The aim was to find the biaxial strain in the (001) plane at which the mean nearest-neighbour distance of ScN (rock salt) reached 2.1996 Å, within 0.0030 Å. This was determined by calculations with PBEsol in Quantum ESPRESSO 7.5. No settings other than -2.25, -1.5, -0.75 and 0 % could be used for the runs.

At 0 %, the initial calculation yielded 2.2325 Å.

The current value was too high, and because stretching a crystal usually moves its atoms apart, the search turned to the side this implied. At -1.5 % the result was 2.1990 Å. As this was within the tolerance, the search stopped at that point.